# Matching a target effective hole mass across crystals that contain phosphorus

We search 9 crystals that contain phosphorus for one with an effective hole mass of 0.19 mₑ, within 0.01 mₑ, and calculate each candidate in turn with PBE+D3 in GPAW. The crystal structures used here are relaxed beforehand with PBEsol.

The following table gives the minimum direct gap of the candidates, taken from earlier calculations.

| candidate | structure | minimum direct gap (eV) |
|---|---|---|
| AlGaIn2As3P | Cm | 0.55 |
| In4AsP3 | Cm | 0.38 |
| Ca3PCl3 | Pm-3m | 1.77 |
| Ga2In2AsP3 | Pm | 0.65 |
| CaCd2P2 | P-3m1 | 1.00 |
| Al3AsP2 | P3m1 | 2.41 |
| CaZn2P2 | P-3m1 | 1.10 |
| Al4Ga4AsP7 | P3m1 | 1.29 |
| AlGa2As2P | I-4m2 | 1.39 |

The choice of candidates follows earlier results for crystals that contain phosphorus, in which those with a larger minimum direct gap mostly show a larger effective hole mass.

1. First comes Al4Ga4AsP7, with a result of 0.29 mₑ.
2. Since the value is too high, we try AlGaIn2As3P, which has a smaller minimum direct gap (0.55 eV). It gives 0.11 mₑ.
3. From the last two points, a straight line gave about 0.88 eV for the minimum direct gap at the target. CaCd2P2, with 1.00 eV, was nearest among those left and gave 0.19 mₑ.

So this crystal is the one we look for, found after three runs.